Screening crystals that contain tellurium by band gap

Sought is a crystal among 12 crystals that contain tellurium whose band gap lies within 0.1 eV of 3.4 eV. Calculations use r2SCAN in VASP, one candidate after another. Given data: the formation energy of every candidate, taken from earlier calculations.

\begin{tabular}{lrr}
\hline
candidate & structure & formation energy (eV/atom) \\
\hline
Be5HgTe6 & Cm & -0.39 \\
ZnHg3Te4 & Cmmm & -0.09 \\
ZnTeO4 & P2/c & -1.31 \\
CdCuAgSiTe4 & I-4 & -0.23 \\
CdHg2SnTe4 & Pmmm & -0.20 \\
Mg2TeSe & R3m & -1.24 \\
ZrTeO & half-Heusler & -0.98 \\
Sr2MgTeO6 & Fm-3m & -2.61 \\
Hg4Te2SeS & P3m1 & -0.17 \\
Cd5Te4Se & I-4 & -0.60 \\
Au2GeTe3 & Imm2 & -0.04 \\
CdTe & zinc blende & -0.56 \\
\hline
\end{tabular}

To choose the next candidate, use the trend seen earlier for crystals that contain tellurium: those with a higher formation energy mostly have a smaller band gap. Starting with Au2GeTe3, the result is 0.0 eV. To bring the value up, Sr2MgTeO6 is taken next, since its formation energy is lower (-2.61 eV/atom). The result is 3.4 eV. That matches the target of 3.4 eV, and the search stops after two runs.